This section finds the biaxial strain in the (0001) plane that gives ScGaO3 (R32) a mean nearest-neighbour distance of 1.9881 Å, within 0.0030 Å. All runs used SevenNet-l3i5 as implemented in SevenNet. Only -2.4, -1.2, 0, +1.2 and +2.4 % are available as settings for the runs.

The first run, at 0 %, gives 2.0141 Å. The current result is too high. Because stretching a crystal usually moves its atoms apart, the search moved to -1.2 %, which gave 2.0014 Å.

A straight line through the last two runs reaches the target at about -2.5 %. The nearest available setting is -2.4 %, which gives 1.9894 Å. The target was 1.9881 Å, and this result is within the tolerance. The search ended after three runs.

The table below lists all runs in the order in which they were made.

```
strain (%)  mean nearest-neighbour distance (Å)
0                                        2.0141
-1.2                                     2.0014
-2.4                                     1.9894
```